# Tuning the mean nearest-neighbour distance of ZrB2 (P6/mmm) by biaxial strain in the (11-20) plane

The question is which biaxial strain in the (11-20) plane brings the mean nearest-neighbour distance of ZrB2 (P6/mmm) to 2.0327 Å, with a tolerance of 0.0030 Å. It is answered with r2SCAN calculations in the unnamed plane-wave code. Only the following settings can be computed: -2.4, -1.6, -0.8 and 0 %.

Starting at 0 %, the result is 2.0688 Å. So far the result is too high. It is known that stretching a crystal usually moves its atoms apart. This points to -0.8 % as the next setting, and it gives 2.0513 Å. Fitting a straight line to the last two results puts the target near -1.65 %. The run is made at -1.6 %, the nearest available setting, giving 2.0339 Å. This is within the tolerance, and the search ends here.